# Finding the strain along [1-100] under uniaxial stress that gives Ti3Co3Si2Ge (P-62m) the wanted mean nearest-neighbour distance

The goal is a mean nearest-neighbour distance of 2.414 Å for Ti3Co3Si2Ge (P-62m), with a tolerance of 0.001 Å, and the setting we vary is the strain along [1-100] under uniaxial stress. Each run is a MACE-MPA-0 calculation in MACE 0.3.16. Runs exist for -1, 0, +1 and +2 %. Those are the only settings we can pick from.

Starting at 0 %, the result is 2.420 Å. The current value is too high. It is known that stretching a crystal usually moves its atoms apart. Following that, the next setting is −1 %, with a result of 2.414 Å. This is close enough to the target of 2.414 Å, and we can stop.